# Locating a target surface energy among films with (001) faces

One at a time, candidates from 11 films with (001) faces are calculated with PW91 in SIESTA 5.4.2 until one shows a surface energy of 3.02 J/m², within 0.10 J/m².

Earlier calculations give the mean nearest-neighbour distance of each candidate, as listed below.

| candidate | crystal structure | film | mean nearest-neighbour distance (Å) |
|---|---|---|---|
| NiCu2(001) | I4/mmm | 15.8 Å | 2.50 |
| TiO2(001) | P4_2/mnm | 5.9 Å | 1.80 |
| NiSi(001) | P2_13 | 8.9 Å | 2.34 |
| Cr3S4(001) | C2/m | 16.2 Å | 2.33 |
| Cu(001) | fcc | 8.9 Å | 2.53 |
| WMo2(001) | Fmmm | 6.7 Å | 2.69 |
| PtSi(001) | Pnma | 6.0 Å | 2.43 |
| OsO2(001) | rutile | 11.2 Å | 1.93 |
| ZnS2(001) | Pa-3 | 6.0 Å | 2.23 |
| BaO2(001) | I4/mmm | 10.4 Å | 1.91 |
| TiW4(001) | C2/m | 8.2 Å | 2.61 |

Since earlier results for films with (001) faces mostly pair a larger mean nearest-neighbour distance with a higher surface energy, the candidates are chosen accordingly.

The first candidate is NiSi(001), whose surface energy comes out as 0.95 J/m².

To raise the value, a crystal with a larger mean nearest-neighbour distance is needed. WMo2(001), with 2.69 Å, gives 2.98 J/m².

This crystal meets the target, and the search ends after two runs.